The question was at which biaxial strain in the (0001) plane the minimum direct gap of K2BaMgP2O8 (P-3m1) reaches 6.566 eV, within 0.006 eV. It was answered by calculations with r2SCAN in VASP. Runs can only be carried out at the following settings: -1.5, -1, -0.5 and 0 %.

The search was started at 0 %, where 6.445 eV was obtained. Since the first run already used an extreme setting and its value came out too low, the search could only continue in one direction. The next run was made at -0.5 %, which gave 6.489 eV. From a straight line through the last two runs, the target is expected at about -1.38 %. The closest available setting is -1.5 %, and it gave 6.565 eV. The target of 6.566 eV is met within the tolerance, so no further runs were needed.